I wanted the biaxial strain in the (001) plane at which Ni5Pt2IrSi8 (Pm) has a strain normal to the plane of 1.68 %, to within 0.20 %. To find it, I ran PET-MAD-S 1.6 in UPET. The only settings available for runs are -2.4, -1.2, +1.2 and +2.4 %.

I began with +1.2 % and got −0.72 %. The result so far is too low. Since a crystal that is stretched in a plane usually gets thinner across it, I moved to −2.4 %, which gives 1.65 %. This meets the target of 1.68 % within the tolerance, and I stopped after two runs.